The aim is to find which of 8 crystals of four elements has a Debye temperature of 177 K, within 6 K. The Debye temperature is calculated for one candidate at a time with PBEsol in VASP.

The mean atomic mass is already known for every candidate and is listed below.

```
candidate               mean atomic mass (u)
Na2In2SeS3 (Cm)                        56.35
AlGaInSb3 (P3m1)                       96.13
Mg2ZnCdO4 (P3m1)                       36.30
NaAgAu2O2 (Cmme)                       92.80
Sr2PtSO6 (C2/m)                        49.84
GaInBiAs (Pmm2)                       117.11
Cs2TiAg2Se4 (P4_2/mcm)                 93.92
NaMg2AlSe4 (I-42m)                     51.81
```

The candidates are crystals of four elements. For such crystals of four elements, earlier results link a higher mean atomic mass with a lower Debye temperature in most cases. The choice relies on this link. NaMg2AlSe4 is calculated first and gives 210 K. Above target. Next is Na2In2SeS3, chosen for its higher mean atomic mass (56.35 u), with the result 307 K. Against the trend, Na2In2SeS3 moves the result away from the target. The search continues, with mean atomic mass treated as a guide rather than a rule. To bring the value down, Cs2TiAg2Se4 is calculated next, with a higher mean atomic mass of 93.92 u. It yields 174 K. The result matches the target of 177 K within the tolerance, so this crystal is the one sought.